## Picking a crystal by density of states near the Fermi level from crystals of space group P3m1

Question: which of the 10 crystals of space group P3m1 has a density of states near the Fermi level of 0.85 states/eV per atom, within 0.02 states/eV per atom? I calculate the density of states near the Fermi level with r2SCAN+rVV10 in VASP, one candidate at a time. The geometries come from an earlier relaxation with rev-vdW-DF2. I already have the mean atomic mass for each of them:

| candidate | mean atomic mass (u) |
|---|---|
| TiNbTe2Se2 | 92 |
| Nb2PtSe4S2 | 85 |
| Si2Ge3C3 | 39 |
| TaMoSeS3 | 75 |
| WPbSe2S2 | 102 |
| TiVPtSe6 | 85 |
| Si2Pb3C3 | 89 |
| Re2TeSe3 | 123 |
| HfWSeS3 | 90 |
| Si2Sn3C3 | 56 |

Earlier results for crystals of space group P3m1 show that those with a higher mean atomic mass mostly have a higher density of states near the Fermi level. I use this to choose the next candidate. For HfWSeS3, the first candidate, the density of states near the Fermi level is 0.24 states/eV per atom. Too low, so next a crystal with a higher mean atomic mass: Re2TeSe3, at 123 u. It gives 0.86 states/eV per atom. It matches 0.85 states/eV per atom within the tolerance, so this is the crystal I wanted.